With r2SCAN+D4 in the unnamed code, 8 crystals that contain magnesium are calculated one at a time until a band gap within 0.20 eV of 3.65 eV is found.

For each candidate the mean atomic mass is known in advance. The table gives these values.

| candidate | structure | mean atomic mass (u) |
|---|---|---|
| MgSe | P6_3mc | 51.6 |
| MgAl2O4 | spinel | 20.3 |
| MgC2 | rutile | 16.1 |
| MgO | CsCl type | 20.2 |
| MgB2 | AlB2 type | 15.3 |
| MgB4 | Pnma | 13.5 |
| MgV2O6 | C2/m | 24.7 |
| MgCl2 | R-3m | 31.7 |

Among crystals that contain magnesium, earlier calculations indicate that a higher mean atomic mass usually goes with a larger band gap, and the search is guided accordingly.

The calculation of MgAl2O4, as first candidate, yields 6.27 eV. This is too high, so a crystal with a lower mean atomic mass is taken next: MgB4, with 13.5 u. It gives 0.46 eV. A straight line through the last two results puts the target at a mean atomic mass of about 17.2 u. Of the remaining candidates, MgC2 (16.1 u) comes nearest, and it gives 2.92 eV. Since the value lies below the target, MgO is chosen for its higher mean atomic mass of 20.2 u. Its result is 3.56 eV. The result matches the target of 3.65 eV, so this crystal is the one looked for, found after four runs.